We want to find the biaxial strain in the (0001) plane at which HfSiC2 (P6_3mc) has a density of 7.433 g/cm³, within 0.009 g/cm³. The runs are done with PBEsol in VASP 6.6.1. Keep in mind that calculations are available only at -2.25, -1.5, -0.75 and 0 %, so the answer has to be one of these settings.

Starting at 0 %, we find 7.375 g/cm³. So far the result is too low. Recall that stretching a crystal usually lowers its density. Following that, we try −1.5 % next and obtain 7.497 g/cm³. A straight line through the last two runs reaches the target at about −0.71 %. The nearest available setting is −0.75 %, which gives 7.434 g/cm³. That is within the tolerance, which ends the search after three runs.